# A target elastic constant C11 among crystals of space group P-42_1m that contain oxygen

I have 10 crystals of space group P-42_1m that contain oxygen to choose from and want one with an elastic constant C11 of 295.9 GPa, within 2.0 GPa. The elastic constant C11 is calculated with PBE in the unnamed plane-wave code, candidate by candidate.

Earlier calculations give the mean nearest-neighbour distance of each candidate, listed in the table below.

| candidate | mean nearest-neighbour distance (Å) |
|---|---|
| La2Si3N4O3 | 1.827 |
| AlGaTeO6 | 1.933 |
| Y2Si3N4O3 | 1.804 |
| Lu2Si3N4O3 | 1.794 |
| TiNbO4 | 2.003 |
| AlGaSeO6 | 1.856 |
| AlGaWO6 | 1.916 |
| SnSiO4 | 1.846 |
| ZrSiO4 | 1.846 |
| SiGeO4 | 1.803 |

I choose the next candidate using a trend from earlier results: in crystals of space group P-42_1m that contain oxygen, a larger mean nearest-neighbour distance mostly comes with a lower elastic constant C11. First I calculate TiNbO4, which gives 267.1 GPa. Too low, so the next candidate should have a smaller mean nearest-neighbour distance. I pick AlGaWO6, with 1.916 Å, which gives 280.9 GPa. A straight line through the last two results puts the target at a mean nearest-neighbour distance of about 1.821 Å. Of the crystals left, La2Si3N4O3 comes nearest, with 1.827 Å, and it gives 274.1 GPa. The result for La2Si3N4O3 moved away from the target, against the rule of thumb, so the mean nearest-neighbour distance is not all that counts. I carry on with the search. To bring the value up, I go to a crystal with a smaller mean nearest-neighbour distance: Lu2Si3N4O3 (1.794 Å). It gives 294.4 GPa. That matches the target of 295.9 GPa, and I stop after four runs.